Search for the biaxial strain in the (0001) plane that brings the density of La2WO6 (R-3) to 4.758 g/cm³, within 0.020 g/cm³. The values are calculated with PBE in Quantum ESPRESSO. The calculations can be done at -1.5, 0, +1.5 and +3 % and at no other setting.

The first run is at +1.5 %. It gives 4.864 g/cm³.

Because stretching a crystal usually lowers its density and the current value is too high, the next setting to try is +3 %. This yields 4.769 g/cm³.

This lies within the tolerance. The search ends.